Goal of this workflow: among 9 sheets that contain bromine, find one whose electron affinity is within 0.1 eV of 5.4 eV. The candidates are calculated one at a time in GPAW 26.7.0 at the HSE06@PBE level. Structure relaxation was done in an earlier step, using rev-vdW-DF2. Here is the band gap for each candidate, as found in earlier calculations.

| candidate | form | band gap (eV) |
|---|---|---|
| PbBr2 | 3 layers | 3.4 |
| Al2InTlBr8 | 2 layers | 3.0 |
| SnPbBr4 | single layer | 3.1 |
| CdPbBr4 | single layer | 3.8 |
| InBr | single layer | 3.2 |
| WBr2O2 | 2 layers | 1.8 |
| Sn2AsBr | 2 layers | 0.7 |
| WMoBr4O4 | 2 layers | 2.2 |
| Ge2BrN | 2 layers | 1.4 |

In earlier results for sheets that contain bromine, the electron affinity was mostly smaller where the band gap was larger. We use that to pick the next candidate.

1. Our first calculation is for SnPbBr4, with a result of 4.0 eV.
2. Too low, so we pick a candidate with a smaller band gap. WBr2O2 has 1.8 eV and gives 5.7 eV.
3. From the last two results, a linear estimate gives a band gap of about 2.0 eV. WMoBr4O4, at 2.2 eV, is the closest remaining candidate, and the calculation gives 5.4 eV.

The result of 5.4 eV for WMoBr4O4 is within tolerance, and the search ends here after three runs.